## Dependence of the electron affinity of CsI (rock salt) on thickness of a film with (001) faces

Calculations with r2SCAN in VASP 6.6.1 are used to determine the thickness of a film with (001) faces at which CsI (rock salt) has an electron affinity of 1.064 eV, within 0.007 eV. The crystal structures were relaxed beforehand with PBEsol. Calculations are available only at 3.8, 7.6, 11.4 and 15.3 Å, so the question can be answered only for these settings.

At 15.3 Å, the initial calculation yields 1.101 eV.

Because the opening run at the extreme end of the range already produced a value above the target, the search could move in one direction only. At 7.6 Å the result was 1.001 eV.

Since the results at 7.6 Å and 15.3 Å bracket the target, 11.4 Å, which lies between them, is tried next and yields 1.065 eV.

This lies within the tolerance, and the search ends.